This section determines the biaxial strain in the (0001) plane required for Na2TaNbO6 (R3) to reach a density of 5.42 g/cm³ within 0.01 g/cm³. All runs were performed in MACE at the MACE-MPA-0 level. Only the settings -1, 0, +1 and +2 % can be used for the runs.

An initial calculation at +1 % resulted in 5.49 g/cm³.

As the result is too high and stretching a crystal usually lowers its density, the search was moved accordingly. With +2 %, 5.41 g/cm³ was obtained.

With 5.41 g/cm³ at +2 %, the target is met, and the search ends after two runs.